**Selection of a crystal from crystals that contain phosphorus by its band gap**

Which of 10 crystals that contain phosphorus has a band gap of 1.7 eV, within 0.1 eV? The band gap is calculated for one candidate at a time, with HSE06 in VASP 6.6.1. Relaxation of the crystal structures had been carried out with r2SCAN in advance.

Known values of the mean atomic mass for the candidates are given in the following table.

| candidate | mean atomic mass (u) |
|---|---|
| Ga6SbAs3P2 (P3m1) | 69 |
| Al8Sb3As3P2 (P3m1) | 54 |
| Ga5AsP4 (Imm2) | 55 |
| Al5As3P2 (I-4m2) | 42 |
| ScPO4 (Cmmm) | 23 |
| Ba3P2S8 (P-3m1) | 56 |
| In8As5P3 (P2) | 87 |
| Ag6AsPS8 (Pm) | 63 |
| GaIn2P3 (Imm2) | 65 |
| AlGa5As2P4 (P3m1) | 54 |

In the earlier results for crystals that contain phosphorus, the band gap was mostly smaller for crystals whose mean atomic mass is higher. This trend guided the order in which candidates were examined. First, Ag6AsPS8 is calculated, giving a band gap of 1.9 eV. Since the value is too high, a candidate with a higher mean atomic mass is chosen. GaIn2P3 (65 u) gives 1.7 eV. The target of 1.7 eV is matched within the tolerance by this crystal, and the search was closed after two runs.